**Matching a wanted pressure for ZnS (zinc blende) by adjusting the volume per atom**

We want the volume per atom at which ZnS (zinc blende) has a pressure of 2.9 GPa, to within 0.4 GPa. The runs use r2SCAN0 in VASP 6.6.1. The available settings are 18.938, 19.332, 19.727, 20.516 and 20.91 Å³. There are no runs at any other setting.

At 19.727 Å³, the result is −0.6 GPa. The value so far is too low. Since a smaller volume means a higher pressure, the next setting to try is 19.332 Å³, on the side that this points to. It gives 1.1 GPa.

A straight line through the last two runs reaches the target at about 18.91 Å³. The nearest available setting is 18.938 Å³, which gives 2.9 GPa. That is close enough to 2.9 GPa, within the tolerance, so the search ends after three runs.